The question is which of 13 crystals of four elements reaches a density of 4.19 g/cm³, to within 0.20 g/cm³. Each candidate is calculated in turn using LDA in VASP 6.6.1. For every candidate, the mean atomic mass is known beforehand, as shown below.

| candidate | mean atomic mass (u) |
|---|---|
| SrCaPb2O6 (Imm2) | 63.8 |
| ZnAlInO4 (R3m) | 38.7 |
| AlGa5Sb4As2 (C222) | 84.4 |
| ScFeAsO (P4/nmm) | 47.9 |
| SrCaPb2O6 (P4/mmm) | 63.8 |
| Hf2SnPbO6 (Amm2) | 77.9 |
| La2TiMnO6 (Fm-3m) | 47.7 |
| Os2P2IN (Pc) | 97.2 |
| Ba2GaSbS6 (Fm-3m) | 65.9 |
| NiHgPd2O4 (C2/m) | 67.0 |
| Mg3Cd4HgTe8 (Pm) | 109.0 |
| MgSi2GeN4 (I-4) | 26.1 |
| RbKRe4As4 (C2/m) | 116.9 |

The choice was guided by earlier results for crystals of four elements, among which those with a higher mean atomic mass mostly also have a higher density. Starting with RbKRe4As4, the calculated density is 9.12 g/cm³. The value lies above the target. The next candidate, ScFeAsO, has a lower mean atomic mass of 47.9 u and gives 6.11 g/cm³. The result is above the target, so we choose a crystal with a lower mean atomic mass, namely MgSi2GeN4 (26.1 u). It gives 3.89 g/cm³. The last two results give a linear estimate of about 29.0 u for the mean atomic mass. Among the candidates left, ZnAlInO4 is closest with 38.7 u, and its result is 5.88 g/cm³. The closest result in this search was 3.89 g/cm³ for MgSi2GeN4. Based on the rule used and on all results so far, the wanted crystal needs a mean atomic mass between 26.1 u and 38.7 u, and none of the remaining candidates has one. The search therefore ends without finding it.